AlP (zinc blende): finding the right share of Al replaced by Ga for a target lattice parameter a

What share of Al replaced by Ga puts the lattice parameter a of AlP (zinc blende) at 5.396 Å? Within 0.002 Å is good enough. We try settings one by one with PET-OMAD-S+D3(BJ) in UPET 0.3.1. Runs are possible at 0, 25, 50, 75 and 100 %. That's the full list.

We start at 50 %. That gives 5.407 Å.

The value is too high. To see which way it moves, we need a second run. At 25 % it's 5.417 Å.

Draw a straight line through the last two runs. It hits the target at about 78 %. The nearest setting we can use is 75 %. There we get 5.397 Å.

That is within the tolerance. We stop here.